The aim was to find the biaxial strain in the plane normal to [001] at which the band gap of KZnF3 (cubic perovskite) came to 3.63 eV, within 0.01 eV. The runs used PBE in the unnamed code. Only a fixed set of settings was available for the simulations: 0, +0.6, +1.2, +1.8, +2.4 and +3 %.

A first calculation at 0 % yielded 3.71 eV.

The first run had used the setting at one end of the range, and its value came out too high. That left only settings on one side, so the next run used +1.8 %, which gave 3.59 eV.

Drawing a straight line through the two latest results suggested about +1.20 %. The nearest setting, +1.2 %, gave 3.63 eV.

That was close enough to 3.63 eV, and the search ended after three runs.